Problem: determine the biaxial strain in the (001) plane that gives Co3Ag (Pmmm) a volume per atom of 12.753 Å³ ± 0.030 Å³. Method: PET-OMat-S, as run in UPET. For this question, the available settings are -3, -1.5, 0, +1.5 and +3 % only.

Starting at +3 %, the calculation gives 13.081 Å³. So far the value is too high. It is known that stretching a crystal usually gives it more volume. The search therefore moves to 0 %, with the result 12.734 Å³. This agrees with the target of 12.753 Å³ to within the tolerance, which ends the search after two runs. By interpolation, 12.753 Å³ itself corresponds to about +0.16 %.